At which biaxial strain in the (100) plane does the minimum direct gap of SiGeN2O (P2_1) reach 4.188 eV, within 0.030 eV? Calculations with LDA in Quantum ESPRESSO 7.5 can answer this. Runs were possible at a fixed set of settings only. These were -2, -1, 0, +1 and +2 %.

A first calculation at +1 % gives 3.844 eV. The result is below the target. We need a second point to learn the direction. At 0 %, we get 3.983 eV.

Right direction, too small a step. At -1 %, further on, the result is 4.103 eV. A linear estimate puts the target at roughly -1.7 %. We try -2 %, the nearest setting, and get 4.204 eV. The target is reached, and the search ends after four runs.